Setting the minimum direct gap of In4As3P (Pmm2) by variation of biaxial strain in the (001) plane

At which biaxial strain in the (001) plane does the minimum direct gap of In4As3P (Pmm2) reach 0.337 eV, within 0.002 eV? This is determined by calculations with r2SCAN+D3(BJ) in GPAW. The calculations used structures previously relaxed with PBEsol. Only the settings -2.4, -1.2, 0 and +1.2 % are available for calculation.

Run 1, at 0 %: 0.323 eV.

Below target. To learn the direction, -1.2 % is tried next: 0.334 eV.

Further in the same direction, at -2.4 %, a value of 0.338 eV is found.

This falls within the tolerance, so no further settings were tried.

For exactly 0.337 eV, interpolation between runs gives about -2.10 %.